This section determines, by PBEsol calculations in the unnamed plane-wave code, the thickness of a film with (11-20) faces that brings the surface energy of MgSiN2 (P3m1) to 0.90 J/m² with a tolerance of 0.01 J/m². Runs may be carried out at 6.2, 7.7, 9.3 and 10.8 Å, and at no other settings.

The first run, at 9.3 Å, gives 0.94 J/m².
That is too high, but which way to go is not yet known from one run. A trial at 10.8 Å gives 0.90 J/m².
This is within tolerance of the target, so the search ends here.